Choosing the biaxial strain in the (001) plane that gives Mn2FeCo3Ni6 (Pmm2) a wanted volume per atom

This search concerns Mn2FeCo3Ni6 (Pmm2) and its volume per atom. The target is 11.52 Å³, with a tolerance of 0.01 Å³. The setting to vary is the biaxial strain in the (001) plane, and the runs use MACE-MPA-0 in MACE 0.3.16. The available settings are limited to -0.8, 0, +0.8 and +1.6 %.

A first calculation at 0 % yields 11.35 Å³. The last value was too low. It is known that stretching a crystal usually gives it more volume. We therefore try +0.8 %. With this setting the result is 11.44 Å³. A straight line through the last two runs reaches the target at about +1.51 %. The nearest available setting is +1.6 %. It gives 11.52 Å³. This value is close enough to 11.52 Å³. The search ends after three runs.